## Locating the share of Cl replaced by Br at which Rb2TeCl6 (Fm-3m) reaches a target volume per atom

This section describes a search: at which share of Cl replaced by Br does the volume per atom of Rb2TeCl6 (Fm-3m) come to 26.819 Å³, within 0.200 Å³? The calculations were done with LDA, using SIESTA. Only the settings 0, 16.7, 50, 83.3 and 100 % can be computed, and the search is restricted to these values.

The first run, at 100 %, gives 31.432 Å³. Because the first run already sat at the end of the range and came out too high, every remaining setting lies on one side of it. We therefore continued with 83.3 % and obtained 30.692 Å³. We need to go further in the same direction, and 50 % gives 29.162 Å³. The result moved toward the target without reaching it. Going further, to 16.7 %, gives 27.603 Å³. The last step went the right way but not far enough, so we go on to 0 %. It gives 26.802 Å³. This is within the tolerance, so the search ends here.

Below, the same runs are set out in a single table, in the order in which they were carried out.

| share replaced (%) | volume per atom (Å³) |
|---|---|
| 100 | 31.432 |
| 83.3 | 30.692 |
| 50 | 29.162 |
| 16.7 | 27.603 |
| 0 | 26.802 |